For GaCuO2 (P6_3/mmc), the biaxial strain in the (11-20) plane is sought at which the strain normal to the plane equals 0.4 % to within 0.1 %. Each run uses PET-OMAD-S in UPET 0.3.1. Calculations are available only at -1, -0.5, +0.5 and +1 %.

We start at +1 %, which gives −0.8 %. Given that a crystal that is stretched in a plane usually gets thinner across it and that the present value is too low, the next run uses +0.5 %. Its result is −0.4 %.

A linear estimate from the last two runs places the target near −0.50 %. The closest setting that can be run is −0.5 %, and it gives 0.4 %. This meets the target of 0.4 % within the tolerance, and no further runs are needed.